We searched 14 crystals that contain nitrogen for a band gap of 1.802 eV (tolerance 0.100 eV), calculating one candidate after another with PBE in FLEUR. The crystal structures had been relaxed beforehand with PBEsol. Known values of the mean atomic mass for the candidates are as follows.

```
candidate,structure,mean atomic mass (u)
Al2GaN3,I4/mmm,27.6
HfNb5N6,P-6m2,60.6
TaNbN2,P-6,75.5
Zr2CN,P-6m2,52.1
Sc3InN4,Cmmm,38.2
Ga3AlN4,P-43m,36.5
Al7InN8,P4/mmm,26.0
Sr2NCl,R-3m,56.2
YSc2In2N5,R-3m,47.8
K6Br3N,Fm-3m,48.8
Sc2Al2GaInN6,C2,34.4
ZrTiN2,P-6m2,41.8
Sc2AlGaN4,P3m1,30.3
CrMo2SiN4,P-6m2,41.0
```

For crystals that contain nitrogen, earlier results show that a higher mean atomic mass mostly goes with a smaller band gap. The choice of candidate follows this.

For TaNbN2, the first candidate, the band gap is 0.000 eV.

Since the value falls short, we chose Zr2CN, with a lower mean atomic mass of 52.1 u, and obtained 0.000 eV.

The value is too low, so the next candidate, Al2GaN3, has a lower mean atomic mass (27.6 u). It yields 2.607 eV.

The last two results, taken on a straight line, point to a mean atomic mass near 35.2 u. Next is Sc2Al2GaInN6, closest at 34.4 u. It gives 1.818 eV.

This meets the target of 1.802 eV, so it is the crystal in question.